Calculations with PBE, performed in GPAW for one candidate at a time, are used to find which of 9 crystals of space group Pmn2_1 that contain selenium has a density of 5.2 g/cm³ to within 0.2 g/cm³. As a basis for the selection, the table lists the previously known mean atomic mass of each candidate.

| candidate | mean atomic mass (u) |
|---|---|
| Al2SeS | 41 |
| Zn2TeSe | 84 |
| IrTeSe | 133 |
| OsSnSe | 129 |
| RuTeSe | 103 |
| Ga2SeS | 63 |
| NbVSe5 | 77 |
| LiGaSe2 | 59 |
| In2SeS | 85 |

For crystals of space group Pmn2_1 that contain selenium, earlier results indicate that the density is mostly higher where the mean atomic mass is higher. This trend is used to choose the next candidate.

Starting with NbVSe5, one obtains a density of 4.3 g/cm³.

Since the result is too low, the search moves to a higher mean atomic mass. The candidate Zn2TeSe, whose mean atomic mass is 84 u, gives 5.3 g/cm³.

The search among the crystals is therefore complete, with this crystal meeting the target of 5.2 g/cm³.